### Target density for TaNbV2O8 (C2/m): search over the strain along [100] under uniaxial stress

This page records a search for the strain along [100] under uniaxial stress that gives TaNbV2O8 (C2/m) a density of 6.172 g/cm³, within 0.005 g/cm³. All runs were made with PBE in VASP 6.6.1. Runs can be performed at the following settings only: -3, -1.5, 0, +1.5 and +3 %.

First, 0 % is tried. This gives 6.213 g/cm³. Because stretching a crystal usually lowers its density, a value that is too high indicates on which side the next setting should lie. The setting +1.5 % was taken and yielded 6.192 g/cm³. Linear estimation from the last two runs points to about +2.9 %, so +3 % is used as the nearest setting. This yields 6.171 g/cm³. The result lies close enough to the target, and no further runs are needed. In total, three runs were made.